We look for the biaxial strain in the (0001) plane that brings the maximum zone-centre phonon frequency without LO shift of Al2Cu (P-3m1) to 346.44 cm⁻¹. A deviation of 0.50 cm⁻¹ is allowed. The method is PBEsol, in VASP. We can run the calculation at -2, -1, 0, +1 and +2 % only.

First run: +2 %. Result: 338.80 cm⁻¹. The first run sat at an end of the range. Its value was too low. So only the settings on one side are left. We try 0 % next and get 344.35 cm⁻¹. From the last two runs, a straight line puts the target at about -0.8 %. The nearest setting is -1 %. There we get 346.26 cm⁻¹. This meets the target 346.44 cm⁻¹. No further runs are needed.